This section finds the share of Y replaced by Al that gives Y3Sc4N7 (C2/m) a lattice parameter a of 10.865 Å. The tolerance is 0.040 Å. PET-OMAD-S calculations in UPET 0.3.1 are used. Runs are possible only at 0, 33.3, 66.7 and 100 %.

The first run, at 66.7 %, gives 10.353 Å. This lies below the target. A second setting, 33.3 %, is tried to find the direction. The result is 10.645 Å. From a straight line through the last two points, the target lies at about 8 %. The run at 0 % gives 10.892 Å. This value is within the tolerance of the target. The search took three runs in total.